This search runs through 9 crystals of three elements one at a time, calculating the transverse speed of sound with r2SCAN in VASP 6.6.1, until one gives 2.509 km/s within 0.100 km/s. Earlier calculations give the volume per atom of each candidate:

| candidate | structure | volume per atom (Å³) |
|---|---|---|
| CdSiSb2 | I-42d | 30.40 |
| HfWSi | P3m1 | 17.75 |
| In2AsP | Pmm2 | 27.08 |
| Ga3As2N | I-4m2 | 18.41 |
| InAu2Sn | P-6m2 | 22.51 |
| Al3GaFe2 | C2 | 12.53 |
| B2SbAs | P-4m2 | 15.88 |
| Mn3BeSe4 | P-43m | 23.46 |
| Al3As2P | I-4m2 | 22.04 |

Previous results on crystals of three elements indicate that the transverse speed of sound is mostly lower when the volume per atom is larger. This trend directs the search. For CdSiSb2, the first candidate, the transverse speed of sound is 2.224 km/s. Since the value is below the target, the search moves to a smaller volume per atom. In2AsP, at 27.08 Å³, yields 2.487 km/s. This matches 2.509 km/s within the tolerance. The search ends here.